**Setting the density of Cu2Ir (I4/mmm) by adjusting the biaxial strain in the (110) plane**

The aim is to find the biaxial strain in the (110) plane giving Cu2Ir (I4/mmm) a density of 14.91 g/cm³, accurate to 0.01 g/cm³. Each run is an LDA calculation in SIESTA. Any answer must be taken from the settings that can actually be run, which are -1.5, -1, -0.5 and 0 %.

The first run, at 0 %, gives 14.72 g/cm³.

As stretching a crystal usually lowers its density, and the result so far is too low, -0.5 % is tried next. It yields 14.78 g/cm³.

On a straight line through the two most recent points, the target would be met at about -1.58 %. The closest available setting, -1.5 %, gives 14.91 g/cm³.

This meets the target of 14.91 g/cm³ within the tolerance, so no further runs are needed.